Target: a mean nearest-neighbour distance of 2.53 Å ± 0.02 Å. Candidates: 8 crystals that contain indium. Method: r2SCAN, the unnamed code, one candidate per run.

The candidates with their known mean atomic mass are as follows.

```
candidate	structure	mean atomic mass (u)
Al3InP4	I-42m	40.0
In2TeS2	I4_1md	84.3
Al3InSe4	Pm-3m	64.0
Ga5In3N8	P3m1	50.3
AlInC3N6	R3c	23.8
Mn3Ga2InNi6	P-3m1	64.3
Ga4InN5	R-3m	46.4
InBiF4	Cmmm	66.6
```

Among crystals that contain indium, earlier calculations indicate that a higher mean atomic mass usually goes with a larger mean nearest-neighbour distance, and the search is guided accordingly. First to be calculated is AlInC3N6, with 1.38 Å. This is too low, so a crystal with a higher mean atomic mass is taken next: InBiF4, with 66.6 u. It gives 2.33 Å. Below target. Next: In2TeS2, higher mean atomic mass (84.3 u). Result: 2.53 Å. This crystal meets the target of 2.53 Å, which concludes the search after three runs.